Mn3Sn (P6_3/mmc): finding the pressure that gives the wanted maximum instantaneous d-shell moment

At what pressure does the maximum instantaneous d-shell moment of Mn3Sn (P6_3/mmc) reach 2.59 μB, within 0.01 μB? We answer this with PBEsol+DMFT calculations in w2dynamics 1.1.5 on the bands of Quantum ESPRESSO 7.5. Before these calculations, the structures had been relaxed with PBEsol. The DMFT results are for the paramagnetic state at 600 K. Keep the available settings in mind. They are 0, 2, 4 and 6 GPa, and nothing in between.

Our first setting is 2 GPa. It gives 2.65 μB.

Too high. We do not yet know which way the setting should move. A second run at 4 GPa gives 2.63 μB.

That step went the right way, but not far enough. The next run is at 6 GPa, further on. It gives 2.59 μB.

This is close enough to the target of 2.59 μB, and we stop after three runs.

The following table sums up the runs. Rows follow the order in which they were made.

```
pressure (GPa),max. instantaneous moment of a d shell (μB)
2,2.65
4,2.63
6,2.59
```